One at a time, 12 crystals of two elements are calculated with PBE+D3(BJ) in CP2K until one reaches a band gap of 2.9 eV, within 0.1 eV. The geometries used here were relaxed with PBEsol in an earlier step. The candidates and their known mean atomic masses:

```
candidate  structure  mean atomic mass (u)
Li3As       P6_3/mmc                  23.9
Sb2O3           Pccn                  58.3
Ge3Sn          P-3m1                  84.1
Bi2O3           Pccn                  93.2
As2O3           Pccn                  39.6
SiC         wurtzite                  20.0
Ga2O3           C2/m                  37.5
Si3N4           P31c                  20.0
InAu            R-3m                 155.9
Ca3Sb2         P-3m1                  72.8
Sn3N4           P31c                  58.9
Al11Ga          Amm2                  30.5
```

Among crystals of two elements, earlier results link a higher mean atomic mass to a smaller band gap in most cases. The search uses this. For Bi2O3, the first candidate, the band gap comes out as 2.2 eV. The value falls short of the target, which points to a lower mean atomic mass. Ca3Sb2, with 72.8 u, gives 0.4 eV. For Ca3Sb2, the result moved away from the target. The mean atomic mass is only a rough guide, and another candidate comes next. Since the result lies below the target, Si3N4 comes next, with a lower mean atomic mass of 20.0 u. Its value is 4.7 eV. A straight line through the last two results puts the target at a mean atomic mass of about 42.1 u. Of the remaining candidates, As2O3 comes nearest, at 39.6 u, and gives 3.0 eV. This is the crystal the search was looking for.